## Finding the thickness of a film with (110) faces that sets the minimum direct gap of HgTe (zinc blende)

This search looks for the thickness of a film with (110) faces at which the minimum direct gap of HgTe (zinc blende) comes to 0.429 eV, within 0.040 eV. Each run uses PBE in GPAW. Only the values 4.7, 7.1, 9.4 and 11.8 Å can be sampled in the calculations.

The first run, at 4.7 Å, gives 1.284 eV. Run one used the outermost setting, and the value came out too high. The remaining settings are all on one side. The search moved to 7.1 Å. This run gave 0.750 eV. The step went the right way. Going further, to 11.8 Å, gives 0.405 eV. This value is close enough to the target. The search is complete after three runs.